Which thickness of a film with (11-20) faces gives AgBr (wurtzite) an electron affinity of 4.768 eV within 0.040 eV? Runs with PBEsol in VASP answer this. Calculations can be run at 4.4, 8.7, 13.1 and 17.4 Å and at no other settings.

First run at 13.1 Å gives 4.664 eV.

The result is too low, but a single run does not give the direction. At 17.4 Å: 4.758 eV. The search is complete after two runs, as this result lies within tolerance.